At which pressure does the lattice parameter c of GaTlBi2 (P4/mmm) attain 5.0531 Å, within a tolerance of 0.0300 Å? This question is addressed by PET-MAD-S 1.6 calculations in UPET. The set of settings at which runs were possible comprises 0, 1.5, 3 and 6 GPa and no others.

A first calculation is made at 0 GPa, giving 5.2121 Å.

The value obtained so far is too high. Since pressure usually shortens the lattice parameters, the next run used 3 GPa, which gave 4.9202 Å.

A linear estimate based on the last two runs places the target near 1.6 GPa. The closest available setting is 1.5 GPa, which yields 5.0580 Å.

This value lies within the tolerance, and the search therefore ends after three runs.